### Tuning the in-plane stress of La3Ni2B2N3 (I4/mmm) by biaxial strain in the (001) plane

The question is at which biaxial strain in the (001) plane the in-plane stress of La3Ni2B2N3 (I4/mmm) reaches 5.379 GPa, within 0.500 GPa. We answer it with r2SCAN calculations in VASP. The runs can only be carried out at the following settings: -2.4, -1.2, +1.2 and +2.4 %.

The first run, at +1.2 %, gives 2.735 GPa. Known from physics: more stretching needs more tensile stress. With the current value too low, the search moves to +2.4 % and obtains 5.269 GPa. Since this value is within the tolerance, we stop here, after two runs.